**Crystals of space group P2_1/c with a prescribed band gap**

Among 11 crystals of space group P2_1/c, one with a band gap of 6.6 eV, within 0.2 eV, is sought. Candidates are calculated one at a time with HSE06@PBE in GPAW. The calculations start from structures relaxed earlier with PBE. For all candidates, the mean atomic mass is known in advance:

```
candidate  mean atomic mass (u)
BaBeS4                     45.8
NaSb                       72.4
BaGa2As2                   85.3
WO3                        58.0
CsGaSe3                    87.9
Y2ZrHgO6                   56.6
LuTaO4                     70.0
Pb2O3                      92.5
SnPO3                      39.5
MgSiO3                     20.1
HfO2                       70.2
```

In crystals of space group P2_1/c, as earlier results show, the band gap mostly falls as the mean atomic mass rises, being smaller where the mean atomic mass is higher, and the choice follows this.

1. The search starts with Pb2O3, which gives 1.8 eV.
2. The result is too low, which points to a lower mean atomic mass. The next candidate is therefore SnPO3, with a mean atomic mass of 39.5 u, and it gives 4.8 eV.
3. Since the result is too low, MgSiO3 is taken next, with its lower mean atomic mass of 20.1 u. It gives 6.5 eV.

The result for MgSiO3, 6.5 eV, lies within the tolerance, and the search ends after three runs.